Our question is this: which strain along [100] under uniaxial stress brings the minimum direct gap of Al3B5N8 (Cm) to 3.11 eV, to within 0.01 eV? To find out, we run calculations with PBEsol+D3(BJ) in SIESTA. A different method, r2SCAN, was used earlier to relax the crystal structures. For this question, the runs are limited to -2, -1, 0, +1 and +2 %. Other settings cannot be computed here.

The calculation at 0 % comes first and gives 3.16 eV.

Too high. To see which way the value moves, we need a second run, this time at -1 %. It gives 3.10 eV. We have hit the target of 3.11 eV closely enough, so no more runs are needed. In total the search took two runs.